# Which of the crystals that contain phosphorus has the band gap we are after

To find which of 12 crystals that contain phosphorus reaches a band gap of 0.4 eV (within 0.1 eV), I calculated candidates one after the other using r2SCAN+rVV10 in VASP 6.6.1. The crystal structures were relaxed with r2SCAN before these calculations. Each candidate's mean atomic mass was known in advance:

```
candidate	mean atomic mass (u)
Nb2AsP (Cc)	72.93
GaInSbP (Pmm2)	84.32
CuPN2 (I-42d)	30.63
Al2In4Sb5P (P3m1)	96.08
Ga4SbAs2P (P-42m)	72.68
Ga5As4P (Imm2)	67.93
Sr3P4 (Fdd2)	55.25
AlIn3P4 (P3m1)	61.92
AlGa2AsP2 (Imm2)	50.55
In4Sb2AsP (P3m1)	101.09
InPO4 (P3_121)	34.96
Ta2Nb2AsP3 (Pmm2)	89.44
```

The guide here was a trend from earlier results for crystals that contain phosphorus, in which a higher mean atomic mass mostly comes with a smaller band gap.

I started with Ta2Nb2AsP3, which gave 0.0 eV. The value was below the target. Going to a lower mean atomic mass meant Nb2AsP, at 72.93 u, which gave 0.0 eV. To bring the value up, I chose Ga5As4P, with a lower mean atomic mass of 67.93 u, and it gave 1.2 eV. Going by a straight line through the last two results, a mean atomic mass of about 71.26 u should hit the target. That made Ga4SbAs2P, with 72.68 u, the next choice, and it gave 0.5 eV. Since this is within the tolerance, this crystal is the answer, found after four runs.